The aim is the pressure at which Rh (hcp) has a lattice parameter a of 2.702 Å, within 0.001 Å. Runs with r2SCAN in GPAW are used to find it. The available settings are limited to 0, 1.5, 3, 4.5 and 6 GPa.

The first run, at 0 GPa, gives 2.718 Å. So far the value was too high. The next setting, 1.5 GPa, lies on the side indicated by the fact that pressure usually shortens the lattice parameters. Its result was 2.713 Å. By a straight line through the two latest values, the target lies at about 4.8 GPa. At 4.5 GPa, the nearest setting, the result is 2.703 Å. This lies within the tolerance of the target, so the search ends.